The density of Ta2AsP (Imm2) depends on the biaxial strain in the (001) plane. Runs with vdW-DF-C09 in SIESTA 5.4.2 are used to find where it comes to 11.932 g/cm³, within 0.020 g/cm³. Runs can only be done at -3, -2, -1 and 0 %. Nothing in between is available.

We start at 0 % and obtain 11.809 g/cm³.

The value so far is too low. Since stretching a crystal usually lowers its density, the next run moves to -1 %, which gives 11.925 g/cm³. That is close enough to the target of 11.932 g/cm³, so the search stops here after two runs.